Using GPAW 26.7.0 with PBEsol, 12 films with (110) faces are screened one at a time for an ionisation energy of 7.26 eV, within 0.10 eV.

Known values of the band gap, from earlier calculations, are as follows.

| candidate | crystal structure | film | band gap (eV) |
|---|---|---|---|
| CuInS2(110) | I-42d | 5.8 Å | 0.86 |
| CsBrF(110) | I4/mmm | 6.1 Å | 2.71 |
| Cs2PtBr6(110) | Fm-3m | 3.8 Å | 1.83 |
| NaC(110) | I4_1/acd | 4.7 Å | 3.82 |
| CaYAsS(110) | P4/mmm | 5.7 Å | 0.69 |
| GaInTl2Se4(110) | P2/m | 17.0 Å | 0.20 |
| Zn2SeO(110) | – | 8 Å, O at the surface | 0.51 |
| ZrTiO4(110) | C2/m | 10.9 Å | 3.19 |
| Ag3IBr2(110) | I4/mmm | 5.8 Å | 1.30 |
| SnPbTe2(110) | – | 10 Å, Sn at the surface | 0.23 |
| YVO4(110) | I4_1/amd | 7.5 Å | 2.71 |
| ZnS(110) | zinc blende | 15.2 Å | 2.28 |

Guided by earlier results for films with (110) faces, where a larger band gap mostly came with a higher ionisation energy, the search picks candidates accordingly.

First up is CuInS2(110), at 5.22 eV. Next, ZrTiO4(110), picked for its larger band gap of 3.19 eV because the last value was too low. It returns 7.24 eV. Target of 7.26 eV met. This crystal is the one the search was after.